The aim here is to find the biaxial strain in the (001) plane at which the density of AgI (rock salt) comes to 7.29 g/cm³, within 0.01 g/cm³. Each step is a PBEsol calculation run in Quantum ESPRESSO. Calculations are available only at -0.8, 0, +0.8 and +1.6 %, so the answer has to be one of these settings.

The first run, at 0 %, gives 7.27 g/cm³.

With the value too low, the relevant fact is that stretching a crystal usually lowers its density. Accordingly the next run uses -0.8 %, giving 7.33 g/cm³. The results for the adjacent settings -0.8 % and 0 % straddle 7.29 g/cm³, and neither is close enough. Of the two, 0 % is nearer, giving 7.27 g/cm³. Drawing a straight line between the two results, one would expect to reach the target at about -0.27 %.